### Adjusting the biaxial strain in the (0001) plane to obtain a chosen effective hole mass for Be3Cd3Se5S (P3m1)

To find the biaxial strain in the (0001) plane at which Be3Cd3Se5S (P3m1) has an effective hole mass of 0.36 mₑ, within 0.01 mₑ, a series of PBE calculations was run in VASP 6.6.1. Only the settings -4.5, -3, -1.5 and 0 % were available for the runs.

A first calculation at 0 % returns 0.41 mₑ.

The opening run sat at one end of the available settings, and the value it produced was too high. The remaining candidates all lie on one side, so −3 % comes next. Its result is 0.36 mₑ. Since this falls within the tolerance, the search is finished.